Candidates are 11 films with (311) faces. Want surface energy at 2.3 J/m², within 0.1 J/m². EAM in LAMMPS 22 Jul 2025, one at a time. Known from earlier runs: the mean nearest-neighbour distance of each candidate. See the table.

```
candidate   crystal structure    film  mean nearest-neighbour distance (Å)
Ni(311)                   fcc  11.5 Å                                 2.45
Mg(311)                   fcc   5.4 Å                                 3.11
Ag(311)                   fcc   9.8 Å                                 2.84
CuAu3(311)         Cu3Au type   6.0 Å                                 2.63
FeNi3(311)         Cu3Au type   6.3 Å                                 2.42
Cu(311)                   fcc   7.5 Å                                 2.51
Nb(311)                   bcc   5.5 Å                                 2.48
Au(311)                   fcc  11.1 Å                                 2.74
Al(311)                   fcc   6.1 Å                                 2.84
Ru(311)                   fcc   6.9 Å                                 2.67
W(311)                    bcc  13.9 Å                                 2.69
```

We pick using a trend seen before in films with (311) faces. Those with a larger mean nearest-neighbour distance mostly have a lower surface energy. The trend is not assumed beyond films with (311) faces.

First calculation, Au(311): 1.5 J/m². Too low a result points to a smaller mean nearest-neighbour distance, and Nb(311), at 2.48 Å, is calculated next, yielding 2.3 J/m². This is the one. We stop here.